### Strain along [1-100] under uniaxial stress as a control on the mean nearest-neighbour distance of CrS2 (CdI2 type)

At which strain along [1-100] under uniaxial stress does the mean nearest-neighbour distance of CrS2 (CdI2 type) come to 2.3233 Å, within 0.0008 Å? Calculations with rev-vdW-DF2 in VASP are used to answer this. Only the settings -2.4, -1.2, 0, +1.2 and +2.4 % were available for the runs.

A first run is made at 0 % and gives 2.3388 Å.

It is known that stretching a crystal usually moves its atoms apart. With the current value too high, this points to -2.4 %, and the result there is 2.3228 Å.

Here the target of 2.3233 Å is met within the tolerance, after two runs in total.

Exactly 2.3233 Å would, by interpolation between the runs, correspond to about -2.32 %.